**Controlling the volume per atom of BAs (zinc blende) by biaxial strain in the plane normal to [001]**

The question is at which biaxial strain in the plane normal to [001] the volume per atom of BAs (zinc blende) reaches 13.51 Å³, within 0.04 Å³. Calculations with LDA in the unnamed plane-wave code answer it. Calculations are available only at -3, -2.5, -1, -0.5, 0, +0.5, +1.5, +2 and +2.5 %, so the answer must be chosen from these settings.

In the first run, at 0 %, the value obtained is 13.25 Å³. It is known that stretching a crystal usually gives it more volume. The present value is too low, so the search moves to +0.5 % and obtains 13.34 Å³. The last two points, joined by a straight line, meet the target at roughly +1.44 %. The closest available setting is +1.5 %, with a result of 13.54 Å³. The target of 13.51 Å³ is thereby reached within the tolerance, after three runs in total.